At which share of Ga replaced by In does the band gap of AlGaO3 (R3c) come to 2.4 eV, give or take 0.1 eV? We answer this with PBEsol runs in VASP. The available settings are limited to 0, 25, 50, 75 and 100 %, and the answer must be sought among these.

At 75 % the first run comes out at 2.7 eV.

Above target. A second run at 100 % should show the direction. It gives 2.4 eV. That matches 2.4 eV within the tolerance. Search finished.